A crystal with a set mean nearest-neighbour distance, sought among crystals of space group P-43m

Sought: which of 14 crystals of space group P-43m has a mean nearest-neighbour distance of 1.66 Å, within 0.03 Å. The mean nearest-neighbour distance is calculated with PET-OMat-S in UPET, one candidate at a time. Listed below is the mean atomic mass of each candidate, known beforehand.

```
candidate,mean atomic mass (u)
Mg3Pt3As4,95.8
Si4GeC3,27.6
Li4Ga4Si3Ge,38.6
Zn4TeO3,54.6
Hg4Se3S,133.9
Sc3GaN4,32.6
GaIn3P4,67.3
ZnCd3S4,66.4
AlB3N4,14.4
Hg4TeS3,128.3
V3MnFe4Co4Si4,48.7
Sc3AlN4,27.2
Sc3InN4,38.2
TaSi3Ge4,69.5
```

Previous results for crystals of space group P-43m indicate that a higher mean atomic mass mostly comes with a larger mean nearest-neighbour distance. Candidates were chosen with this in mind.

First candidate: Sc3GaN4. Result: 2.05 Å.

The result is too high, so a crystal with a lower mean atomic mass is taken next: AlB3N4, with 14.4 u. It gives 1.65 Å.

This crystal matches the target, so the search is stopped. Total: two runs.